We seek the pressure for which the mean nearest-neighbour distance of MgZn2SeS2 (P3m1) equals 2.326 Å within 0.002 Å. The calculations are done with PBEsol using SIESTA. Calculations could be carried out at 0, 1, 2, 3 and 4 GPa and at no other settings.

Run one is at 0 GPa, with a result of 2.352 Å. The value obtained so far is too high. Since pressure usually brings the atoms closer together, the search moves to 2 GPa. This run gives 2.334 Å. Fitting a straight line to the last two runs points to about 2.9 GPa. We take 3 GPa as the nearest option. The result is 2.325 Å. The result is within the tolerance. No further runs are needed.